There are 8 crystals that contain nickel to choose from, and the one wanted has a maximum zone-centre phonon frequency without LO shift of 231.0 cm⁻¹, to within 7.0 cm⁻¹. Its maximum zone-centre phonon frequency without LO shift is found by calculations with SevenNet-l3i5 in SevenNet, done for one candidate after another. The table below lists the mean nearest-neighbour distance of each candidate, taken from earlier calculations.

```
candidate   structure  mean nearest-neighbour distance (Å)
CoNiPt2          P2/m                                2.630
Mn3Ni3SbP2        P-6                                2.347
NiMo           P4/mmm                                2.607
NiIr3Si3Ge         Pm                                2.409
Mg3Ni8Pd        P-4m2                                2.512
MnAl4NiIr2       Cmmm                                2.563
NiPdSn8          C222                                2.754
NiTe        NiAs type                                2.653
```

Among crystals that contain nickel, the maximum zone-centre phonon frequency without LO shift has mostly been found to decrease as the mean nearest-neighbour distance becomes larger in earlier results, so this helped decide which candidate to try next.

The first calculation is for NiPdSn8 and gives 128.7 cm⁻¹. Since the result is below the target, a crystal with a smaller mean nearest-neighbour distance is chosen next. This is NiMo, whose mean nearest-neighbour distance is 2.607 Å, and it gives 256.5 cm⁻¹. A linear estimate points to a mean nearest-neighbour distance of about 2.636 Å. Among the remaining crystals, CoNiPt2 is closest (2.630 Å). For it, 269.0 cm⁻¹ is found. Against the rule of thumb, CoNiPt2 gives a value further from the target. So the mean nearest-neighbour distance is only a rough guide, and more candidates are tried. Since the result is above the target, a crystal with a larger mean nearest-neighbour distance is chosen next. This is NiTe, whose mean nearest-neighbour distance is 2.653 Å, and it gives 228.0 cm⁻¹. With this value inside the tolerance, this crystal is the one that was looked for.